**Choice of a crystal among crystals of space group P3m1 that contain nitrogen by elastic constant C33**

Which of 15 crystals of space group P3m1 that contain nitrogen has an elastic constant C33 of 146 GPa, within 20 GPa? The elastic constant C33 is calculated with PET-OMAD-S in UPET, one candidate at a time. From earlier calculations, the candidates have the following values of formation energy:

```
candidate   formation energy (eV/atom)
Ga2InSbN2                        −0.25
Zr3Hf2VN6                        −1.75
Al2InN3                          −0.89
GaInSb2N4                         0.30
Al6AsPN4                         −0.87
RbAu3IN                           0.13
TiTaCN                           −0.95
Hf2TiNb3N6                       −1.56
Al6Sb2P3N                        −0.29
ZrHfTiN3                         −1.94
Ti8VAlC3N3                       −1.16
MgSnN2                           −0.35
KAu3IN                            0.14
HfV5CN5                          −1.17
NbW2CN2                          −0.57
```

Among crystals of space group P3m1 that contain nitrogen, a higher formation energy has mostly gone with a lower elastic constant C33 in earlier results, and the search uses this as a guide.

For the first candidate, Ti8VAlC3N3, the elastic constant C33 comes out as 314 GPa.

The value is too high. With a higher formation energy of −0.57 eV/atom, NbW2CN2 is next and gives 664 GPa.

The rule of thumb fails for NbW2CN2, whose result moved away from the target. The formation energy does not settle the matter alone. To lower the result, a crystal with a higher formation energy is taken: GaInSb2N4 (0.30 eV/atom). Its result is 59 GPa.

A straight line through the last two results puts the target at a formation energy of about 0.17 eV/atom. Of the crystals left, KAu3IN comes nearest (0.14 eV/atom) and gives 18 GPa.

The result for KAu3IN moved away from the target, against the rule of thumb, so the formation energy is not all that counts. Since the value lies below the target, Al6Sb2P3N is chosen next for its lower formation energy of −0.29 eV/atom. It yields 156 GPa.

The result lies within the tolerance, so this crystal is the one sought. The search took five runs.